I look among 13 point defects in crystals that contain germanium for one with a maximum gap near the Fermi level of 2.60 eV, within 0.10 eV. Each candidate is calculated separately with r2SCAN in the unnamed plane-wave code.

Here is the distance to the site's neighbours of each candidate, as known from previous calculations.

```json
[
  {"candidate": "SiGe2SnO8", "crystal structure": "Cmm2", "defect": "12.5% Ga", "mean distance to neighbours (Å)": 1.970},
  {"candidate": "CaGe2O5", "crystal structure": "Pbam", "defect": "Si-doped, cell of 32 atoms", "mean distance to neighbours (Å)": 1.752},
  {"candidate": "Ge3N4", "crystal structure": "P31c", "defect": "S-doped, cell of 28 atoms", "mean distance to neighbours (Å)": 2.344},
  {"candidate": "Ga4GeO8", "crystal structure": "C2/m", "defect": "Cd-doped, cell of 26 atoms", "mean distance to neighbours (Å)": 2.184},
  {"candidate": "ZnAg2GeSe4", "crystal structure": "I-4", "defect": "Sn-doped, cell of 40 atoms", "mean distance to neighbours (Å)": 2.553},
  {"candidate": "ZnGeAs2", "crystal structure": "I-42d", "defect": "Te-doped, cell of 32 atoms", "mean distance to neighbours (Å)": 2.678},
  {"candidate": "MgGeO3", "crystal structure": "R-3", "defect": "S-doped, cell of 40 atoms", "mean distance to neighbours (Å)": 2.252},
  {"candidate": "Si5Ge4Sn", "crystal structure": "Imm2", "defect": "Sb-doped, cell of 50 atoms", "mean distance to neighbours (Å)": 2.632},
  {"candidate": "Zn2SiGeAs4", "crystal structure": "I-4", "defect": "In-doped, cell of 32 atoms", "mean distance to neighbours (Å)": 2.589},
  {"candidate": "SiGeO4", "crystal structure": "C2", "defect": "Sb-doped, cell of 36 atoms", "mean distance to neighbours (Å)": 1.967},
  {"candidate": "GeNi2O4", "crystal structure": "spinel", "defect": "H-doped, cell of 28 atoms", "mean distance to neighbours (Å)": 1.575},
  {"candidate": "Si5GeN8", "crystal structure": "I-4", "defect": "20% In", "mean distance to neighbours (Å)": 2.041},
  {"candidate": "MgGeN2", "crystal structure": "Pna2_1", "defect": "Sn-doped, cell of 32 atoms", "mean distance to neighbours (Å)": 2.039}
]
```

In earlier results for point defects in crystals that contain germanium, the distance to the site's neighbours and the maximum gap near the Fermi level mostly move in opposite directions: a larger distance to the site's neighbours usually means a smaller maximum gap near the Fermi level. I let this guide the search.

I start with S-doped Ge3N4. The calculation gives 1.49 eV.

The result is below the target. I therefore choose Sn-doped MgGeN2, with a smaller distance to the site's neighbours of 2.039 Å, and get 3.02 eV.

A straight line through the last two results puts the target at a distance to the site's neighbours of about 2.123 Å. Of the candidates left, Cd-doped Ga4GeO8 comes nearest (2.184 Å), and it gives 2.19 eV.

I draw a straight line through the last two points and read off a distance to the site's neighbours of about 2.112 Å. Among those left, Si5GeN8 with 20% In (2.041 Å) is nearest, and I get 2.60 eV.

That fits 2.60 eV within the tolerance, and the search ends after four runs.